# Selection of a crystal with a given maximum zone-centre phonon frequency without LO shift from crystals of four elements

Among 16 crystals of four elements, one with a maximum zone-centre phonon frequency without LO shift of 807 cm⁻¹ ± 20 cm⁻¹ is to be found. PBE calculations in SIESTA 5.4.2 are made for one candidate at a time.

For each candidate, the mean atomic mass is known beforehand. These values are listed here.

```
candidate    structure  mean atomic mass (u)
In3Cu2Au2Sn       Pmm2                123.03
Li2HfNiS4         P2/m                 47.41
LiAgSi2B2        P-3m1                 32.10
AlInSbAs           R3m                 84.62
ZnHgTeSe          P3m1                118.14
SrNb2PbO6       P4/mmm                 57.66
Sr2HfSnO6         C2/m                 56.84
CdPbSeS         P6_3mc                107.66
LaTiSO2         P4/mmm                 50.17
K2CdHgCl6       P4/mmm                 60.39
SrLi4S2Br2      P4/mmm                 37.70
YAlAsP             R3m                 55.45
Ba2Ag2SeC        P-6m2                 96.90
Ba2TaAlO6        Fm-3m                 57.86
SrHfSb2Te2        P4mm                127.47
LiScAg2Cl6       Fm-3m                 48.03
```

Previous calculations on crystals of four elements mostly show a lower maximum zone-centre phonon frequency without LO shift for those with a higher mean atomic mass. The search was guided accordingly. The search is started with LiScAg2Cl6. Its maximum zone-centre phonon frequency without LO shift is found to be 325 cm⁻¹. The value lies below the target, and a candidate with a lower mean atomic mass is taken: LiAgSi2B2 (32.10 u), which gives 797 cm⁻¹. The search is complete at this point. The crystal sought is this one, found after two runs.